For TiSn2Se5S (P3m1), the strain along [11-20] under uniaxial stress is varied until the volume per atom reaches 23.538 Å³ within 0.020 Å³. Each run is a PET-OMat-S+D3(BJ) calculation in UPET. Results are available for -1.5, 0, +1.5 and +3 %, and nowhere in between.

A first calculation at 0 % yields 23.679 Å³. The value so far is too high. Since stretching a crystal usually gives it more volume, the next run uses −1.5 %, which gives 23.524 Å³. This is within the tolerance, so the search ends here. By interpolation, the setting for exactly 23.538 Å³ is about −1.36 %.